The aim is to find the share of In replaced by Al at which SrLiIn3P4 (P-43m) has a mean nearest-neighbour distance of 2.407 Å, to within 0.008 Å. The runs use PBEsol in VASP. Only a fixed set of settings can be run here: 0, 33.3, 66.7 and 100 %.

The search begins at 66.7 %, with a result of 2.458 Å.

The value is above the target. To see which way the setting acts, we try 100 % and get 2.408 Å. Good enough. The search is finished.